For LuPtSn (P-62m), the biaxial strain in the (0001) plane is varied until the volume per atom lies within 0.02 Å³ of 21.18 Å³. The volume per atom at each setting is calculated with r2SCAN in VASP 6.6.1. Runs are available only at 0, +1, +2 and +3 %.

The search starts at 0 %, where the value is 20.86 Å³. The result so far is too low. Since stretching a crystal usually gives it more volume, the next run uses +1 %, which gives 21.02 Å³. A linear estimate from the last two runs puts the target near +2.0 %. The closest setting available is +2 %, and it yields 21.03 Å³. The last step went the right way but not far enough, so the next run is at +3 %. It gives 21.18 Å³. This is within the tolerance, and the search ends.